Using PBE in GPAW, I looked for the biaxial strain in the (0001) plane at which the volume per atom of SiGe2C (P3m1) equals 17.443 Å³ to within 0.060 Å³. I could only run the calculations at -1.5, 0, +1.5 and +3 %, so the answer has to come from those settings.

At +3 %, the result is 17.878 Å³. So far the value was too high. It is well established that stretching a crystal usually gives it more volume, so the next setting to try was +1.5 %, and it gave 17.436 Å³. That is close enough to the target of 17.443 Å³, so the search ends after two runs.